This section describes a search for the share of Pt replaced by Ir that brings the density of states near the Fermi level of PdPtGe (Pm) to 0.215 states/eV per atom, within a tolerance of 0.020 states/eV per atom. All runs used PBE in GPAW. The geometries entering these calculations come from a prior relaxation with PBEsol. Runs could be performed only at 0, 33.3, 66.7 and 100 %.

The search begins at 100 %, with a result of 0.592 states/eV per atom. Because the first run was made at an extreme setting and its value came out too high, the search can move in one direction only. With 33.3 %, the result is 0.342 states/eV per atom. The last step went in the right direction but not far enough, so the next run goes further, to 0 %. It gives 0.228 states/eV per atom. This value is close enough to the target of 0.215 states/eV per atom, and no further runs are needed.